Which biaxial strain in the (10-10) plane gives AlN (wurtzite) a phonon-limited electron mobility at 300 K of 865.8 cm²/(V s), within 9.0 cm²/(V s), is determined here by calculations with PBEsol in Quantum ESPRESSO. Mobilities combine HSE06 bands (VASP) with GGA electron–phonon couplings (Quantum ESPRESSO). Runs could be performed at -0.5, 0, +0.5 and +1 % and at no other settings.

A first calculation at 0 % gives 793.5 cm²/(V s). Too low as it stands, the result leaves the direction open, so the next run is placed at +0.5 %. It gives 839.5 cm²/(V s). By a linear estimate from the last two runs, the target lies at about +0.79 %. At +1 %, the nearest setting available, the value is 882.9 cm²/(V s). For the neighbouring settings +0.5 % and +1 %, the results fall on either side of 865.8 cm²/(V s) and both lie outside the tolerance. +1 % is the closer, with 882.9 cm²/(V s). A straight line between the two results meets the target at about +0.80 %.